### Adjusting the biaxial strain in the (11-20) plane to reach a set volume per atom in Mg6ZnO7 (R-3m)

To establish the biaxial strain in the (11-20) plane that gives Mg6ZnO7 (R-3m) a volume per atom of 9.48 Å³ (tolerance 0.01 Å³), a series of rigid-ion Morse calculations was performed with LAMMPS 22 Jul 2025. Runs are available at -0.5, 0, +0.5 and +1 % and at no other settings.

The first calculation, at 0 %, gave 9.46 Å³.

The next setting, +1 %, was selected on physical grounds: the value so far was too low, and stretching a crystal usually gives it more volume. This run gave 9.59 Å³.

The target is enclosed by the results at 0 % and +1 %. The intermediate setting +0.5 % was therefore calculated and returned 9.52 Å³.

No setting met the tolerance. The target of 9.48 Å³ lies between the results for 0 % and +0.5 %, which are neighbouring settings, but neither result is close enough. The nearer of the two is 0 %, with 9.46 Å³, and linear interpolation between them places the target at about +0.17 %.